## A target mean nearest-neighbour distance among crystals that contain niobium

The candidates are 11 crystals that contain niobium. The goal is a mean nearest-neighbour distance of 2.273 Å, within 0.030 Å. Each candidate is calculated separately with PBEsol in GPAW 26.7.0.

The table below gives the known mean atomic mass of each candidate.

| candidate | structure | mean atomic mass (u) |
|---|---|---|
| Mg2NbAlO6 | Fm-3m | 26.4 |
| NbAs2 | Pa-3 | 80.9 |
| Nb2SN | P6_3/mmc | 58.0 |
| NbCoSi | P-62m | 60.0 |
| NaNbO3 | R3m | 32.8 |
| TiNbC2 | R-3m | 41.2 |
| Zr2NbV2Re | C2/m | 93.9 |
| Zr2TaNbSi4 | Pmmm | 71.1 |
| NbCrSiC | R3m | 46.2 |
| TaNbW2 | P4/mmm | 160.4 |
| NbMnAlCo | F-43m | 58.4 |

For crystals that contain niobium, earlier results show a trend. Where the mean atomic mass is higher, the mean nearest-neighbour distance is mostly larger. The choice of candidates follows this trend.

The first candidate is TaNbW2. Its mean nearest-neighbour distance comes out as 2.777 Å. The target is lower than this result. The next choice is Zr2NbV2Re, whose mean atomic mass is lower, at 93.9 u. It gives 2.751 Å. The value is too high. NaNbO3 is calculated next, because its mean atomic mass of 32.8 u is lower. The result is 2.004 Å. Fitting a straight line to the last two results gives a mean atomic mass of about 54.8 u. Of the candidates left, Nb2SN is closest, with 58.0 u. It yields 2.272 Å. This is the crystal the search was looking for. It was found after four runs.